**Search for a target effective hole mass among crystals of space group Cm**

From a set of 9 crystals of space group Cm, a crystal with an effective hole mass of 0.63 mₑ, within 0.09 mₑ, is to be found. For this, PBE calculations in VASP 6.6.1 are carried out on one candidate after another. Values of the band gap from earlier calculations are available for all candidates and are collected below.

```
candidate,band gap (eV)
Mg4ZnCd3Se3S5,1.8
Al6SbAs4P,1.3
Al3GaB2As4P2,0.3
Sc3AlInN5,0.9
Si9Ge5,0.5
B6PN5,1.4
Mg2TiSiO6,2.1
In8AsP7,0.3
Ta2O5,3.0
```

Among crystals of space group Cm, earlier results indicate that a larger band gap mostly goes with a larger effective hole mass. The search uses this as a guide. The first calculation concerns B6PN5. Its effective hole mass comes out at 0.34 mₑ. To bring the result up, a candidate with a larger band gap is needed. The next calculation is for Mg4ZnCd3Se3S5, with a band gap of 1.8 eV, and gives 0.57 mₑ. This crystal is therefore the one sought, and the search ends here.